The question is which of 13 crystals of four elements has an effective hole mass of 0.270 mₑ, within 0.010 mₑ. The effective hole mass is calculated for one candidate at a time with HSE06 in the unnamed plane-wave code. Structural relaxation preceded the calculations and was carried out with r2SCAN.

For each candidate, the table below gives the band gap obtained in previous calculations.

| candidate | structure | band gap (eV) |
|---|---|---|
| AlGaSbAs | P3m1 | 0.4 |
| CuSiAsS | R3m | 1.0 |
| Zn3Si2GeP6 | C2 | 1.4 |
| GaIn4Sb2P3 | Imm2 | 0.4 |
| ZnAg2GeTe4 | I-4 | 0.9 |
| AlGa2InSb4 | P3m1 | 0.6 |
| Cu2AgPSe4 | I-42m | 1.2 |
| LiGaSnS4 | I-4 | 3.4 |
| AlGa2In2Sb5 | I-4m2 | 0.7 |
| MgAg2SnSe4 | I-42m | 1.0 |
| MgPb2Te2Se | I4/mmm | 1.1 |
| Al4CdAs4S | R3m | 2.3 |
| MgSn2Pb3Te6 | C2/m | 0.9 |

Earlier results for crystals of four elements show that those with a larger band gap mostly have a larger effective hole mass. This guides the choice of the next candidate.

The search begins with Al4CdAs4S. Its effective hole mass is 0.323 mₑ. The result exceeds the target. The next candidate is therefore Zn3Si2GeP6, whose band gap is smaller at 1.4 eV. Its result is 0.276 mₑ. With this result the search among the crystals is complete, after two runs.